Calculations with PBEsol in Quantum ESPRESSO were used to find the pressure at which KYS2 (R-3m) has a longitudinal speed of sound of 5.73 km/s, within 0.03 km/s. The answer has to be looked for among 0, 2, 4 and 6 GPa, since runs are possible at these settings only.

At 0 GPa, the first run gave 5.24 km/s. Since the first run already used an extreme setting and its value came out too low, the search could only continue in one direction. The next run was made at 4 GPa, which gave 5.74 km/s. The target of 5.73 km/s is met within the tolerance, so no further runs were needed.